The question considered is which biaxial strain in the (0001) plane brings the mean nearest-neighbour distance of SrCaO2 (R-3m) to 2.4979 Å, with a tolerance of 0.0030 Å. It is answered by HSE06 calculations in VASP. Calculations are available only at the following settings: -2, -1, 0, +1 and +2 %.

The search begins at 0 %, where the result is 2.4723 Å.

As stretching a crystal usually moves its atoms apart, and the value obtained so far was too low, the search continued with +2 %. The result was 2.4983 Å. The target is reached at +2 %, where the result is 2.4983 Å, after two runs.